Find the share of Sb replaced by As at which Al3GaIn2Sb6 (Cm) has a lattice parameter c of 12.472 Å, within 0.050 Å. The runs use r2SCAN in VASP. We may compute the crystal at 0, 16.7, 66.7, 83.3 and 100 % and at no other setting.

Start at 83.3 %: the result is 11.805 Å. One run below the target fixes no direction, so a second is made at 100 %, giving 11.645 Å. The last two runs, joined by a straight line, meet the target at about 14 %. At 16.7 %, the nearest setting, the result is 12.451 Å. This lies within the tolerance, so the search ends after three runs.